## Which thickness of a film with (10-10) faces gives the target band gap for CdS (wurtzite)

The target was a band gap of 1.502 eV for CdS (wurtzite), with a tolerance of 0.040 eV, and the setting to find was the thickness of a film with (10-10) faces. All runs used PBE in GPAW with local orbitals. Only the settings 3.6, 7.3, 10.9 and 14.6 Å were available for runs, so I could not check anything in between.

Starting at 3.6 Å, I got 2.151 eV. The result from the first run, made at an end setting, was too high. Because no setting existed past that end, the search could only continue in one direction, and 7.3 Å gave 1.658 eV. Still not far enough, though the direction was right, so I continued to 14.6 Å. That gave 1.379 eV. The results at 7.3 Å and 14.6 Å bracketed the target, so I ran 10.9 Å next, between them, and got 1.479 eV. That met the target: at 10.9 Å the value was 1.479 eV, against 1.502 eV, after four runs in total.

All runs mentioned so far are collected below in the order they were carried out.

<table>
<tr><th>thickness (Å)</th><th>band gap (eV)</th></tr>
<tr><td>3.6</td><td>2.151</td></tr>
<tr><td>7.3</td><td>1.658</td></tr>
<tr><td>14.6</td><td>1.379</td></tr>
<tr><td>10.9</td><td>1.479</td></tr>
</table>